Finding the biaxial strain in the (0001) plane that gives Al2GaAs2P (P3m1) a target minimum direct gap

The aim is to find the biaxial strain in the (0001) plane at which Al2GaAs2P (P3m1) has a minimum direct gap of 2.41 eV to within 0.03 eV, using G0W0@PBE in VASP 6.6.1. Relaxation of the structures had been done with PBEsol ahead of these runs. The settings open to us are limited to -1, 0, +1 and +2 %.

The run at 0 % comes out at 2.29 eV. That is too low, and one run does not show which way to go, so we tried +2 % next, which gives 1.88 eV. Linearly, the target should lie near −0.6 %. The closest setting available is −1 %, and it gives 2.40 eV. That meets the tolerance, and the search finishes after three runs.